### Screening of crystals of three elements for a target minimum direct gap

Among 10 crystals of three elements, a crystal with a minimum direct gap of 5.77 eV within 0.10 eV is sought. The minimum direct gap is calculated for one candidate at a time, with r2SCAN+rVV10 in VASP. The calculations were performed on structures relaxed in advance with PBEsol. Known values of mean atomic mass for all candidates are given in the following table.

```
candidate	structure	mean atomic mass (u)
Pb3Se2S	I4/mmm	135.27
YCuO2	R-3m	46.11
ScAl3O6	R-3	22.19
CsCdBr3	P6_3/mmc	97.01
Ga3In2As5	R3m	81.34
GaCuO2	P6_3/mmc	41.32
BaLiP	P-62m	58.41
Sc3AlN4	Imm2	27.23
HgCdTe2	P3m1	142.05
KSbO2	C2/c	48.21
```

For crystals of three elements, earlier results indicate that the minimum direct gap is mostly smaller where the mean atomic mass is higher. Candidates are chosen accordingly.

The first candidate is CsCdBr3, with a calculated minimum direct gap of 3.54 eV.

As the last value lies below the target, GaCuO2, with a lower mean atomic mass of 41.32 u, follows. It yields 2.16 eV.

For GaCuO2, the result departs from the target, against the expected tendency. This shows that more than the mean atomic mass is involved. The search proceeds. A lower mean atomic mass is sought because the last value is too low. The candidate ScAl3O6 (22.19 u) is taken and gives 5.81 eV.

This crystal is therefore the one sought, and the search ends after three runs.